The question is which strain along [1-100] under uniaxial stress brings the volume per atom of BN (P6_3/mmc) to 9.29 Å³, within 0.02 Å³. Calculations with GFN1-xTB in tblite answer it. The available settings are -3, -1.5, 0, +1.5 and +3 %. No others can be run.

Starting at 0 % yields 9.19 Å³. So far the result is too low. Since stretching a crystal usually gives it more volume, the next setting is +3 %. It gave 9.36 Å³.

A straight line through the last two results points to roughly +1.8 %. The next run uses +1.5 %, the nearest setting. It yields 9.29 Å³. The result lies within the tolerance. No further runs are needed.